**Searching crystals of space group P3m1 for a chosen elastic constant C33**

Among 9 crystals of space group P3m1, we search for one with an elastic constant C33 of 169 GPa, within 10 GPa, calculating each candidate in turn with PET-OMAD-S in UPET 0.3.1.

Earlier calculations already give the volume per atom of each candidate, listed below.

<table>
<tr><th>candidate</th><th>volume per atom (Å³)</th></tr>
<tr><td>Al3In3P2N4</td><td>16.04</td></tr>
<tr><td>Ga3As2N</td><td>18.69</td></tr>
<tr><td>InCuAgPd</td><td>16.16</td></tr>
<tr><td>InBSbN</td><td>17.04</td></tr>
<tr><td>HfMoN</td><td>13.36</td></tr>
<tr><td>AuPdSnSb</td><td>21.23</td></tr>
<tr><td>NbMo2CN2</td><td>10.26</td></tr>
<tr><td>AlGa2P3</td><td>20.23</td></tr>
<tr><td>MgPb2SeS2</td><td>23.83</td></tr>
</table>

Earlier data on crystals of space group P3m1 suggest that the volume per atom and the elastic constant C33 move apart: a larger volume per atom mostly comes with a lower elastic constant C33. The choice of candidates follows this.

1. The search starts with InCuAgPd. Its elastic constant C33 is 196 GPa.
2. Since the value lies above the target, we choose InBSbN for its larger volume per atom, 17.04 Å³. Its result is 218 GPa.
3. Against expectation, InBSbN takes the result further from the target. The volume per atom clearly does not settle everything, and the search goes on. Since the value lies above the target, we choose Ga3As2N for its larger volume per atom, 18.69 Å³. Its result is 173 GPa.

This crystal fits the target, and the search finishes after three runs.